Selecting among crystals of space group R3m that contain tellurium by density

Which of 8 crystals of space group R3m that contain tellurium has a density of 6.610 g/cm³, within 0.080 g/cm³? Calculations in the unnamed code with PBEsol answer this, one candidate after another.

The following table gives one known value per candidate, the mean atomic mass.

| candidate | mean atomic mass (u) |
|---|---|
| MgHg4Te4Se | 142 |
| Cd5Te2Se2S | 101 |
| Hg5Te2Se2S | 145 |
| Zn5Te2Se2S | 77 |
| Cd3Hg2Te5 | 138 |
| Mg2Zn2TeSe3 | 68 |
| ZnHgTeS | 106 |
| Mg2Pb2TeSe3 | 103 |

Within crystals of space group R3m that contain tellurium, crystals with a higher mean atomic mass mostly show a higher density. This comes from earlier results. It guides which candidate we try.

We start with Hg5Te2Se2S. The calculation gives 7.938 g/cm³. This result is too high. A crystal with a lower mean atomic mass is tried next. That is ZnHgTeS, with a mean atomic mass of 106 u. It gives 6.670 g/cm³. This is within the tolerance of the target. This crystal is the one we were looking for.